I went looking among 14 crystals that contain lanthanum for one with a maximum zone-centre phonon frequency without LO shift of 248 cm⁻¹ (tolerance 30 cm⁻¹), running VASP with PBEsol on one candidate after another.

For each candidate, the bulk modulus is known from calculations done before:

```
candidate                   bulk modulus (GPa)
LaGaRu (P4/nmm)                          66.12
LaAlSe3 (cubic perovskite)               74.24
LaTl3 (Cu3Au type)                       54.42
La2MnGa6 (Fm-3m)                         81.87
LaCd (CsCl type)                         50.41
LaAsO4 (I4_1/a)                         137.38
LaMg2Al3 (P6/mmm)                        59.67
LaClO (P4/nmm)                           79.88
BaLa2ZrO6 (P2_1/c)                       92.89
LaBi3 (Cu3Au type)                       59.11
LaZrN2 (R-3m)                           193.84
La2MgSiO6 (R-3)                         177.69
LaPtSb (half-Heusler)                    96.75
LaSe (rock salt)                         78.11
```

I chose with one rule in mind: for crystals that contain lanthanum, earlier results show the bulk modulus and the maximum zone-centre phonon frequency without LO shift mostly rise together, so a higher bulk modulus points to a higher maximum zone-centre phonon frequency without LO shift.

I started with LaZrN2, whose maximum zone-centre phonon frequency without LO shift came out at 534 cm⁻¹. That was too high. I tried LaAsO4 next, with a bulk modulus of 137.38 GPa, which is lower, and found 804 cm⁻¹. LaAsO4 went the wrong way, contrary to what I expected from its bulk modulus. So bulk modulus is only part of the picture, and I continued. To bring the value down, we move to LaCd, whose bulk modulus of 50.41 GPa is lower. Its result is 104 cm⁻¹. Joining the last two results with a straight line, I expected the target at a bulk modulus of roughly 68.30 GPa. So I took LaGaRu (66.12 GPa) and got 236 cm⁻¹. So this is the crystal I was looking for, and I stopped after four runs.